### Locating the pressure that yields a desired mean nearest-neighbour distance for PtSn3Se2S6 (Cm)

For PtSn3Se2S6 (Cm), we vary the pressure until the mean nearest-neighbour distance matches 2.5023 Å to within 0.0008 Å, calculated with r2SCAN+D3(BJ) in VASP 6.6.1. No setting other than 0, 1, 2 and 3 GPa can be sampled.

The first run, at 0 GPa, gives 2.5177 Å. The value obtained so far is too high. It is known that pressure usually brings the atoms closer together, so the search moves to 1 GPa and obtains 2.5125 Å. A straight line through the last two runs reaches the target at about 3.0 GPa. The nearest available setting, 3 GPa, gives 2.5026 Å. This lies within the tolerance, and the search ends after three runs.